### Finding the biaxial strain in the (100) plane that gives SiGeO4 (Cmmm) a chosen strain normal to the plane

Using PET-OMAD-S in UPET, we search for the biaxial strain in the (100) plane at which the strain normal to the plane of SiGeO4 (Cmmm) equals 0.373 %, give or take 0.040 %. Since calculations could be done at -1, -0.5, +0.5 and +1 % only, the question must be answered among these values.

The search opens with a run at +1 %, which gives -0.372 %. Because a crystal that is stretched in a plane usually gets thinner across it and the current value is too low, the search moves to +0.5 %. The result there is -0.189 %. A linear estimate based on the last two results gives about -1.04 %. The closest setting available is -1 %, and there the result is 0.353 %. That is close enough to 0.373 %, and the search stops after three runs.